The task is to find, among 14 crystals that contain gallium, one whose Debye temperature is 284.6 K within 10.0 K. Calculations use MACE-MPA-0 in MACE, one crystal at a time.

Earlier calculations give the following volume per atom for the candidates.

| candidate | volume per atom (Å³) |
|---|---|
| NbGaCo2 (P4/mmm) | 13.15 |
| Al2GaIn3Sb6 (P-4m2) | 32.83 |
| Ta12Ga3Ge (Fm-3) | 16.67 |
| GaBiSbAs (R3m) | 25.74 |
| MgZnGa2In2O8 (Pm) | 12.15 |
| AlGa3In4O12 (R3) | 11.37 |
| Ga2In2AsP3 (Cmm2) | 24.42 |
| VGaC2 (P6_3mc) | 12.08 |
| Ga2In2SbAs2P (Pmm2) | 27.29 |
| AlGa3Au4O8 (P-3m1) | 12.33 |
| ScGaInAs3 (I4mm) | 22.62 |
| MgScGaO4 (Imma) | 11.53 |
| MnGa2O4 (spinel) | 11.33 |
| NbGa2SbO8 (Cm) | 12.93 |

Earlier results for crystals that contain gallium show that those with a larger volume per atom mostly have a lower Debye temperature. This guides the choice here. Calculated first, GaBiSbAs has a Debye temperature of 149.7 K. The result falls short, so the search moves to a smaller volume per atom: Ta12Ga3Ge (16.67 Å³) yields 280.2 K. This crystal is the one looked for, found after two runs.